**Tuning the change in volume per atom of PbTiO3 (I4/mcm) by pressure**

To find the pressure at which the change in volume per atom of PbTiO3 (I4/mcm) comes to -2.00 % within 0.30 %, we ran PBE calculations in VASP 6.6.1. The possible settings were 4, 8, 12 and 16 GPa, and runs were restricted to these.

At 16 GPa, the first calculation gave -7.54 %. After the first run at the end of the range gave too low a value, the only settings left were on one side of it. We ran 8 GPa next. The result was -4.15 %. From a linear estimate through the last two runs, the target lay at about 2.9 GPa. We ran the nearest available setting, 4 GPa, and got -2.19 %. The value was within the tolerance, so we stopped after three runs.